# Target lattice parameter a of HfTi3N4 (Cmmm) reached through the share of N replaced by O

Calculations with PET-MAD-S 1.6 in UPET are used to find the share of N replaced by O at which HfTi3N4 (Cmmm) has a lattice parameter a of 6.1705 Å, to within 0.0030 Å. Calculations are available for 0, 6.25, 12.5 and 25 % only.

The first calculation, at 12.5 %, results in 6.1281 Å. The value falls short of the target, but the direction of change cannot be told from a single run. A further run at 6.25 % gives 6.1203 Å. Since the last step was in the wrong direction, the next run is made at 25 %, on the other side. This yields 6.1692 Å. With this, the tolerance is satisfied. In total, three runs were made.